## Finding a target density among crystals of four elements

Among 10 crystals of four elements, we looked for one with a density of 5.82 g/cm³, within 0.20 g/cm³. The density was calculated with PBEsol in the unnamed plane-wave code, candidate by candidate. Each candidate came with a known mean atomic mass, shown below.

\begin{tabular}{lrr}
\hline
candidate & structure & mean atomic mass (u) \\
\hline
Ru2SnPb3O9 & P4/mmm & 72.43 \\
Mn3PtRu2Sb3 & P3m1 & 103.03 \\
SiGe3Sn4O16 & Immm & 40.70 \\
Y2MnCo2Ni & Pmma & 68.22 \\
GeSb2Te2Se2 & R-3m & 104.18 \\
Ba2VBiO6 & Pm & 63.06 \\
Y2CrCoO6 & P-6m2 & 38.47 \\
Al8TeSe3O8 & C2/m & 35.42 \\
HfVSn2S8 & C2/m & 60.28 \\
Sn4Te2SeS5 & Cm & 80.78 \\
\hline
\end{tabular}

The choice followed earlier results for crystals of four elements. In these, the density was mostly higher where the mean atomic mass was higher. The first candidate was Mn3PtRu2Sb3. Its density came out as 9.36 g/cm³. Above the target. A crystal with a lower mean atomic mass was needed. We took HfVSn2S8 (60.28 u), which gave 4.59 g/cm³. Fitting a straight line to the last two results gave a mean atomic mass of about 71.30 u. The next run was on Ru2SnPb3O9, with 72.43 u. The value was 9.51 g/cm³. A straight line through the last two results put the target at a mean atomic mass of about 63.32 u. Of the crystals left, Ba2VBiO6 came nearest, with 63.06 u. It gave 5.77 g/cm³. Ba2VBiO6 gave 5.77 g/cm³. That met the target of 5.82 g/cm³, after four runs.